Exercise: at which share of Se replaced by S does the lattice parameter a of HfSe2 (single layer) reach 3.5984 Å, within 0.0060 Å? We answer this with calculations using PBEsol in GPAW. A calculation is possible at 0, 16.7, 66.7, 83.3 and 100 %, but at no other setting.

Start with 83.3 %. The calculation returns 3.6140 Å. The value exceeds the target. A second point is needed to see the trend. At 100 % we get 3.5962 Å. That is within the tolerance, and no further run is needed. If we interpolate between the runs, the value 3.5984 Å lies at about 97.9 %.